# Search over pressure for a target density of Ni3Cu3Sn2 (Pm)

The aim was to find the pressure at which the density of Ni3Cu3Sn2 (Pm) reached 9.333 g/cm³, within 0.030 g/cm³. This was answered with PBE calculations in VASP 6.6.1. Only the settings 0, 3, 6 and 9 GPa were available for the runs.

A first run at 6 GPa gave 9.519 g/cm³. Because pressure raises the density and the value so far was too high, the setting 0 GPa was tried next. It gave 9.146 g/cm³. A linear estimate from the last two runs put the target at about 3.0 GPa. The run was made at 3 GPa, the nearest available, and gave 9.340 g/cm³. This was within the tolerance, and the search ended after three runs.